At which biaxial strain in the (0001) plane does the strain normal to the plane of Ga2Ge3Te6 (R3m) come to −2.28 %, within 0.20 %? This was determined from rev-vdW-DF2 calculations in VASP. The available settings are limited to -2, -1, +1 and +2 %.

The initial run was done at +1 % and yields −1.22 %. The value so far is too high. Since a crystal that is stretched in a plane usually gets thinner across it, the next run uses +2 %, which gives −2.28 %. The target of −2.28 % is thus met within tolerance, and the search stops here.